Which of the 8 crystals of two elements has an effective electron mass of 0.528 mₑ, to within 0.010 mₑ? The effective electron mass is calculated for one candidate at a time with RPBE in SIESTA. The geometries used here were obtained from an earlier relaxation with PBEsol.

The candidates and their band gap, as found in earlier calculations, are as follows.

```
candidate     structure  band gap (eV)
Li2O       antifluorite          5.142
Li2Se      antifluorite          3.214
ZnS                P3m1          2.732
SiC                 R3m          1.904
Sn3N4             I-43d          0.511
Y2O3              P-3m1          4.297
Si9Ge5              R3m          0.457
WO3              P6/mmm          0.568
```

The choice of candidate is guided by earlier results for crystals of two elements: in these, the band gap and effective electron mass mostly rise together, so a larger band gap points to a larger effective electron mass. The search starts with WO3. Its effective electron mass comes out at 0.250 mₑ. Too low. The next choice is ZnS, whose band gap of 2.732 eV is larger, and it yields 0.195 mₑ. The result for ZnS moved away from the target, contrary to the rule of thumb, so the band gap does not determine the outcome on its own. The search continues. As the value falls short of the target, a crystal with a larger band gap is chosen next. This is Li2O, at 5.142 eV, and the result is 0.527 mₑ. At 0.527 mₑ, the value for Li2O is within tolerance, completing the search after three runs.